Calculations with PBEsol, performed in VASP, are used to determine the thickness of a hydrogen-capped film with (11-20) faces at which Si3Ge (P3m1) attains a minimum direct gap of 3.07 eV, within 0.10 eV. The structures used here had been relaxed previously with a separate method, PBE. The setting can take only the values 3.9, 7.8, 11.7 and 15.6 Å, and no others are available for calculation.

The first run, at 11.7 Å, gives 1.47 eV. The value lies below the target. To establish the direction, a second run is made at 3.9 Å, with the result 3.08 eV. This result lies within the tolerance, and the search ended.